Target: a band gap of 2.3 eV, within 0.1 eV, for one of 13 crystals that contain tantalum. Calculations are done one at a time with PBEsol in Quantum ESPRESSO. Relaxation of the structures was done separately, with PBE, before the runs listed here. Already available for all candidates is the mean atomic mass:

```
candidate   structure  mean atomic mass (u)
Ta3NbO10         Pmm2                  56.8
TaNbO4           Cmmm                  56.3
TaW         CsCl type                 182.4
TaNbAs2O10       P4mm                  41.7
TaVSe5             Pm                  89.5
TaAlPb2O6      P4/mmm                  71.8
TaVC2            R-3m                  64.0
SrTaNb2C6          Cm                  52.6
TaAlO4          I-4m2                  45.3
TaNbAl2O8          Cm                  38.0
TiTaAlC         P-6m2                  67.0
Ta3VSi4          Pmm2                  88.3
Ba2TaInO6      P4/mmm                  66.6
```

Guide for the choice: in earlier results for crystals that contain tantalum, a higher mean atomic mass mostly comes with a smaller band gap.

The first calculation, for Ba2TaInO6, gives 0.8 eV. To bring the value up, TaNbAl2O8 is chosen (mean atomic mass 38.0 u, lower). Result: 3.7 eV. Drawing a straight line through the two latest points gives a mean atomic mass of roughly 51.8 u. SrTaNb2C6, with 52.6 u, is nearest and yields 0.0 eV. The result lies below the target. The next candidate therefore has a lower mean atomic mass: TaNbAs2O10, at 41.7 u, which gives 3.3 eV. On a linear estimate, the required mean atomic mass is about 45.0 u. The nearest remaining crystal, TaAlO4 with 45.3 u, gives 2.3 eV. The value for TaAlO4, 2.3 eV, meets the target.